The biaxial strain in the (110) plane is varied until the volume per atom of Mo2N (I4_1/amd) equals 12.226 Å³ to within 0.020 Å³. Each run is a calculation with PBE in Quantum ESPRESSO. Runs can be carried out at -1, 0, +1 and +2 % only.

A first calculation is carried out at -1 %. It gives 11.938 Å³. At this stage the result is too low. It is known that stretching a crystal usually gives it more volume. The search therefore moves to +1 %, where the calculated value is 12.223 Å³. As this lies within the tolerance, the search terminates here.